This search looks for the share of Fe replaced by Ni that gives GaFe3N (Pm-3m) a density of 7.96 g/cm³, allowing 0.01 g/cm³. All runs are done in Quantum ESPRESSO 7.5 with PBE. The settings at which a run can be performed are 33.3, 66.7, 83.3 and 100 %, and no intermediate values are available.

Starting point: 33.3 %, with a result of 7.72 g/cm³. The first run used the outermost setting and gave a value that is too low. Only settings on one side remain, so the next run uses 66.7 %. It gives 7.84 g/cm³. The direction was right, the step too short. A run at 83.3 % gives 7.89 g/cm³. The value approached the target but did not reach it. The next setting, 100 %, lies further on and gives 7.96 g/cm³. That lies within the tolerance, so no further run is needed. Total: four runs.

All runs are collected in the following table in chronological order.

| share replaced (%) | density (g/cm³) |
|---|---|
| 33.3 | 7.72 |
| 66.7 | 7.84 |
| 83.3 | 7.89 |
| 100 | 7.96 |